**Strain along [001] under uniaxial stress as a means of setting the minimum direct gap of BaSrTi2O6 (Amm2)**

The question addressed here is what strain along [001] under uniaxial stress gives BaSrTi2O6 (Amm2) a minimum direct gap of 2.61 eV, allowing a deviation of 0.02 eV. It is answered by calculations with r2SCAN in GPAW. All calculations start from structures relaxed with PBEsol. Runs can be carried out at -4.5, -3, -1.5 and 0 % and at no other settings.

Starting at 0 %, the calculation returns 2.71 eV.

The value from the first run, taken at an end of the range, was too high. Since the search cannot go further in that direction, it proceeds to -1.5 %, where the value is 2.61 eV. As this lies within the tolerance around the target value, 2.61 eV, the search stops here after two runs.